The biaxial strain in the (001) plane is sought at which TaCuS3 (Pnma) has a minimum direct gap of 0.551 eV within 0.004 eV. Each run is a WC calculation in PySCF 2.15.1. Before these calculations, each structure was relaxed with r2SCAN. The accessible settings are limited to 0, +0.5, +1 and +1.5 %.

Starting at 0 % gives 0.478 eV. Since the first run, at an extreme setting, came out too low, only the settings on one side remain. Setting +1 % follows and gives 0.539 eV. Right direction, too short a step. The next run, further on at +1.5 %, gives 0.558 eV. Between the neighbouring settings +1 % and +1.5 %, the results pass the target 0.551 eV without either coming within the tolerance. Setting +1.5 % comes closest, with 0.558 eV. By linear interpolation the target would be reached at about +1.32 %.